**Matching a set volume per atom: survey of crystals that contain strontium**

Which of 12 crystals that contain strontium has a volume per atom of 22.43 Å³, within 0.70 Å³? Candidates are calculated one by one, using PET-OMat-S in UPET. The mean atomic mass of each candidate is already known and is listed below.

\begin{tabular}{lrr}
\hline
candidate & structure & mean atomic mass (u) \\
\hline
SrP2C & R-3m & 40 \\
Sr2CuWO6 & Fm-3m & 52 \\
SrMn2O4 & I4\_1/a & 37 \\
SrCdO2 & P4/mmm & 58 \\
SrCaNb2O6 & P4/mmm & 41 \\
Ba3SrMn4O12 & P-3m1 & 46 \\
Sr3Zr2HfO9 & P4/mmm & 51 \\
SrCoSeO2 & P4/mmm & 52 \\
Sr2CdWO6 & I4/m & 57 \\
SrFeO3 & cubic perovskite & 38 \\
BaSrPb2 & Amm2 & 160 \\
SrCaGa2H2F8 & I4/mmm & 30 \\
\hline
\end{tabular}

Earlier results for crystals that contain strontium show that those with a higher mean atomic mass mostly have a larger volume per atom. This guides the choice of candidates.

We began with SrFeO3, which gives 11.89 Å³. This is below the target, so a crystal with a higher mean atomic mass was chosen next: SrCdO2, whose mean atomic mass is 58 u. It gives 15.68 Å³. Next comes BaSrPb2, chosen for its higher mean atomic mass of 160 u because the last result was too low, and it yields 40.41 Å³. Outcome: no match found. The guiding rule, taken together with the results so far, places the mean atomic mass of the required crystal between 58 u and 160 u. No untried candidate lies in that interval. Closest result recorded: SrCdO2, with 15.68 Å³.